Using PBEsol+D3 in GPAW, candidates from 15 crystals that contain boron are calculated one after another to find a volume per atom of 20.61 Å³, within 0.50 Å³.

The table below lists the mean atomic mass, already known, for each candidate.

```
candidate    structure  mean atomic mass (u)
Ga2BP3          Cmc2_1                  40.5
AlB2SbP2          P3m1                  38.7
GaBP2             P3m1                  35.6
BP           rock salt                  20.9
AlBAsN             R3m                  31.7
In2BAsP2          Imm2                  62.9
GaBN2            P-4m2                  27.1
BN         zinc blende                  12.4
AlBAsN           P-6m2                  31.7
GaB5P6            P31m                  25.8
AlB3As4           Amm2                  44.9
BP            wurtzite                  20.9
AlB3Sb4           Amm2                  68.3
GaBP2               Cm                  35.6
AlBPN            P-6m2                  20.7
```

The choice draws on earlier results for crystals that contain boron: those with a higher mean atomic mass mostly show a larger volume per atom.

The search opens with AlBPN, which gives 14.80 Å³. Since the result is below the target, the next candidate has a higher mean atomic mass. The choice is AlB3As4 (44.9 u), which gives 15.73 Å³. The value lies below the target, so the search turns to a higher mean atomic mass and takes In2BAsP2, at 62.9 u. This gives 20.32 Å³. This crystal is the one the search was looking for, found after three runs.